### Matching a wanted substitution energy within a set of gallium-doped crystals

The question is which of 14 gallium-doped crystals has a substitution energy of 0.64 eV, within 0.04 eV. We calculate the substitution energy one candidate at a time, with PBEsol in the unnamed code.

Before choosing, we list the change in volume per atom of each candidate, which earlier calculations have already provided.

\begin{tabular}{lrrr}
\hline
candidate & crystal structure & defect & change in volume (\%) \\
\hline
VW3Si6Ge2 & C2/m & Ga-doped, cell of 36 atoms & 0.5 \\
ZrB2 & P6/mmm & Ga-doped, cell of 24 atoms & 4.3 \\
Cd2AsBr & P3m1 & Ga-doped, cell of 36 atoms & 0.1 \\
LaHg & P4/mmm & Ga-doped, +3\% biaxial strain in the (001) plane, cell of 32 atoms & -0.5 \\
Al5Ni3 & C2/m & Ga-doped, cell of 32 atoms & 0.0 \\
Si2Sn & Cm & Ga-doped, cell of 36 atoms & -1.3 \\
Pd2Ge & P-62m & Ga-doped, cell of 27 atoms & 0.0 \\
Si2Ge & P-3m1 & Ga-doped, −1.2\% biaxial strain in the (0001) plane, cell of 54 atoms & 0.2 \\
AlFeCo2 & Heusler & Ga-doped, cell of 32 atoms & 0.1 \\
Ge9Sn & R3m & Ga-doped, cell of 40 atoms & -1.5 \\
PbO2 & Pa-3 & Ga-doped, cell of 24 atoms & -3.3 \\
TiNbAl12W2 & I4/mmm & Ga-doped, cell of 32 atoms & -0.1 \\
ZrHfTi2Si4 & P-1 & Ga-doped, cell of 32 atoms & 0.5 \\
MgZn7O8 & Amm2 & Ga-doped, cell of 32 atoms & 0.7 \\
\hline
\end{tabular}

We are guided by earlier results for gallium-doped crystals, in which those with a larger change in volume per atom mostly show a higher substitution energy. Our first choice is Ga-doped Al5Ni3. The result is 0.19 eV. Too low. The next candidate, Ga-doped VW3Si6Ge2, has a larger change in volume per atom of 0.5 % and gives 0.66 eV. This is the crystal we were looking for, and the search ends here.